## Target density of states near the Fermi level in crystals that contain arsenic

Among 10 crystals that contain arsenic, the target is a density of states near the Fermi level of 0.60 states/eV per atom to within 0.02 states/eV per atom. Calculations use PW91 in VASP and treat one candidate at a time. The following table gives the known mean atomic mass of every candidate.

```
candidate          mean atomic mass (u)
Cd2AsH (P4/mmm)                      75
Al2InAsN4 (P-42m)                    37
WBiAs (Pmn2_1)                      156
Mg2AsH (P4/mmm)                      31
GaAs (NiAs type)                     72
Na2Re2AsP (P4mm)                     87
InAs (rock salt)                     95
GaAs (rock salt)                     72
CaAl2GaAs (P3m1)                     48
Ga2InAsN2 (P3m1)                     60
```

Within crystals that contain arsenic, earlier results link a higher mean atomic mass to a higher density of states near the Fermi level in most cases. Candidates are chosen with this in mind.

First, Al2InAsN4 is calculated. Its density of states near the Fermi level is 0.11 states/eV per atom. Too low. Next is InAs, whose mean atomic mass is higher at 95 u. Result: 0.61 states/eV per atom. This crystal meets the target of 0.60 states/eV per atom, and the search stops here.